To find the pressure that brings the minimum optical phonon frequency of Al2Cu (antifluorite) to 297 cm⁻¹ within 4 cm⁻¹, a series of PBEsol calculations was run in Quantum ESPRESSO. Calculations are, however, available only at 0, 5, 10 and 20 GPa, so the answer must be drawn from these settings alone.

We begin at 10 GPa, which gives 307 cm⁻¹.

The result lies above the target, but one run cannot indicate the direction to move. A second run at 0 GPa gives 267 cm⁻¹.

With the target enclosed by the runs at 0 GPa and 10 GPa, the calculation is repeated at 5 GPa, which gives 289 cm⁻¹.

Thus no available setting reproduces the target of 297 cm⁻¹ to within the tolerance. It lies between the values obtained for the adjacent settings 5 GPa and 10 GPa. The closer is 5 GPa, with 289 cm⁻¹, and interpolating in a straight line between the two gives about 7.2 GPa.

The calculations just described are summarised, run by run and in the order performed, in the following table.

```
pressure (GPa)  min. optical phonon at Γ (cm⁻¹)
10                                          307
0                                           267
5                                           289
```